### Tuning the density of AgNO2 (Imm2) by varying the strain along [100] under uniaxial stress

We look for the strain along [100] under uniaxial stress that brings the density of AgNO2 (Imm2) to 4.911 g/cm³, with a tolerance of 0.005 g/cm³, using r2SCAN+D3(BJ) calculations in VASP. Calculations are possible at -1.2, 0, +1.2 and +2.4 %, but not at any setting in between.

Starting at 0 %, we obtain 4.942 g/cm³. The current value is too high, and stretching a crystal usually lowers its density. This points towards +2.4 %, where the result is 4.881 g/cm³.

From a straight line through the two most recent points, the target lies near +1.2 %. At +1.2 %, the nearest available setting, the result is 4.911 g/cm³. That is within the tolerance, so the search finishes after three runs.